Finding the thickness of a hydrogen-capped film with (10-10) faces that gives Ge3Sn (P-3m1) a chosen band gap

Calculations in VASP 6.6.1 with PBE are used here. They should find the thickness of a hydrogen-capped film with (10-10) faces at which Ge3Sn (P-3m1) reaches a band gap of 0.32 eV, within 0.05 eV. All structures come from an earlier relaxation with PBEsol. We may pick from 3.6, 7.2, 10.8 and 14.4 Å. No other setting can be run.

The search begins at 7.2 Å, with a result of 0.64 eV. The result is too high. One run says nothing about direction. So 3.6 Å is tried. The result is 1.12 eV.

The result moved away from the target. Next is 10.8 Å, on the other side. It gives 0.30 eV. It meets the tolerance. In total the search took three runs.